To locate the strain along [11-20] under uniaxial stress at which K2W3O9 (P-3m1) attains a volume per atom of 12.51 Å³ within 0.01 Å³, we performed PBEsol calculations in VASP at several settings. Only the settings -1.5, -1, -0.5 and 0 % are admissible in the runs, which means that the search proceeds over these values alone.

A first calculation at -1.5 % gives a value of 12.48 Å³.

As the current result is too low and stretching a crystal usually gives it more volume, the search continues on the side this indicates, with -1 %. That run gives 12.51 Å³.

The target of 12.51 Å³ is thus met within the tolerance, which concludes the search.